For MgAl2O4 (spinel) I look for the strain along [110] under uniaxial stress at which the volume per atom comes to 9.44 Å³, within 0.01 Å³, using r2SCAN calculations in the unnamed code. I can only run the calculation at -1, 0, +1 and +2 %, so I will restrict the search to these settings.

Starting at -1 %, I find 9.39 Å³. The current result is too low. I use the fact that stretching a crystal usually gives it more volume, so 0 % is the natural next step. It gives 9.44 Å³. That is within the tolerance, so I stop here.